The question here is at which biaxial strain in its plane the band gap of Ga2SeS (single layer) reaches 2.83 eV, within 0.03 eV. We answer it with HSE06@PBE calculations in GPAW 26.7.0. For the geometry, we relied on structures that had already been relaxed with PBE. The available settings are limited to 0, +1, +2 and +3 %.

Starting at +2 %, the result is 2.41 eV. The result falls short of the target, but one point alone gives no direction. A second run at 0 % yields 2.85 eV. That is within the tolerance, so the search ends here. An interpolation between the runs puts exactly 2.83 eV at about +0.09 %.